**In-plane stress of SiPb5C2 (P3m1) as a function of biaxial strain in the (0001) plane**

Which biaxial strain in the (0001) plane gives SiPb5C2 (P3m1) an in-plane stress of -0.9 GPa, within 0.2 GPa? Runs with PBEsol in the unnamed code settle it. Calculations can be done at -1.5, -0.75, +0.75 and +1.5 % and at no other setting.

First run: +0.75 %, result 1.1 GPa. -0.75 % comes next, because more stretching needs more tensile stress and the value so far is too high. It gives -1.0 GPa. This meets the target of -0.9 GPa within the tolerance, and the search ends after two runs. Between the runs, the target of -0.9 GPa lies at about -0.679 %.